The question is at which strain along [1-100] under uniaxial stress the mean nearest-neighbour distance of BaTiO3 (P6_3/mmc) reaches 2.1508 Å, within 0.0010 Å. Calculations with PBE in the unnamed code answer it. Calculations are available only at -2, -1, 0, +1 and +2 %, so the answer must be chosen from these settings.

In the first run, at 0 %, the value obtained is 2.1540 Å. It is known that stretching a crystal usually moves its atoms apart. The present value is too high, so the search moves to -1 % and obtains 2.1470 Å. With 2.1508 Å lying between the results for the adjacent settings -1 % and 0 %, and neither result within the tolerance, no setting qualifies. The result for 0 %, 2.1540 Å, is the closest. Linear interpolation suggests about -0.5 % as the setting that would reach the target.